I want the pressure at which MgCdHF3 (Cmcm) has a volume per atom of 12.517 Å³, to within 0.090 Å³. To find it, I run PET-OMat-S calculations in UPET. Only the following settings can be computed: 0, 3, 6, 9 and 12 GPa.

At 0 GPa I obtain 13.093 Å³. 6 GPa is the next setting I try, because the value is too high and pressure lowers the volume per atom. It yields 12.094 Å³.

I draw a straight line through the last two results. It meets the target near 3.5 GPa, so I run at 3 GPa, the closest setting, and get 12.544 Å³. With this I have met the target of 12.517 Å³ after three runs.

Here is the full list of runs, kept in the order I ran them.

```
pressure (GPa)	volume per atom (Å³)
0	13.093
6	12.094
3	12.544
```